To find where the volume per atom of BeGeTeC (I2_12_12_1) comes to 16.516 Å³, within 0.005 Å³, we vary the strain along [100] under uniaxial stress and calculate each setting with PET-OMAD-S in UPET. Only the settings -2.4, -1.6, -0.8 and 0 % are available for calculation.

The first run, at 0 %, gives 16.590 Å³. So far the result is too high, and physics points the way: stretching a crystal usually gives it more volume. The search therefore tries -1.6 % and obtains 16.517 Å³. This result lies close enough to the target of 16.516 Å³, and the search ends after two runs.